Which of 14 sheets that contain tungsten has an energy above the bulk of 0.498 J/m², within 0.004 J/m²? You calculate the energy above the bulk for one candidate at a time with PET-OMat-S+D3(BJ) in UPET. Previous calculations supply the mean nearest-neighbour distance of all candidates, listed below.

```json
[
  {"candidate": "WSe2", "form": "single layer", "mean nearest-neighbour distance (Å)": 2.5525},
  {"candidate": "WMoTe2S2", "form": "single layer", "mean nearest-neighbour distance (Å)": 2.5067},
  {"candidate": "W3MoSe2S6", "form": "single layer", "mean nearest-neighbour distance (Å)": 2.4267},
  {"candidate": "WMo3S8", "form": "2 layers", "mean nearest-neighbour distance (Å)": 2.3996},
  {"candidate": "W2SeS3", "form": "4 layers", "mean nearest-neighbour distance (Å)": 2.4272},
  {"candidate": "WMoTe3S", "form": "3 layers", "mean nearest-neighbour distance (Å)": 2.5644},
  {"candidate": "W3TeS5", "form": "2 layers", "mean nearest-neighbour distance (Å)": 2.4401},
  {"candidate": "W2TeSe3", "form": "single layer", "mean nearest-neighbour distance (Å)": 2.5704},
  {"candidate": "W2MoSe3S3", "form": "2 layers", "mean nearest-neighbour distance (Å)": 2.4448},
  {"candidate": "HfW2O8", "form": "3 layers", "mean nearest-neighbour distance (Å)": 1.8245},
  {"candidate": "WMo2Se3S3", "form": "single layer", "mean nearest-neighbour distance (Å)": 2.4430},
  {"candidate": "WTeSe", "form": "single layer", "mean nearest-neighbour distance (Å)": 2.6076},
  {"candidate": "W2MoS6", "form": "single layer", "mean nearest-neighbour distance (Å)": 2.4061},
  {"candidate": "W2Mo2Te3S5", "form": "2 layers", "mean nearest-neighbour distance (Å)": 2.4775}
]
```

We pick candidates with a simple rule that holds for sheets that contain tungsten: a larger mean nearest-neighbour distance usually comes with a higher energy above the bulk.

HfW2O8 comes first, with an energy above the bulk of 0.424 J/m².

The value is too low. Next is W2MoS6, whose mean nearest-neighbour distance of 2.4061 Å is larger, and the result is 0.499 J/m².

The value is close enough to 0.498 J/m², so this crystal is the answer.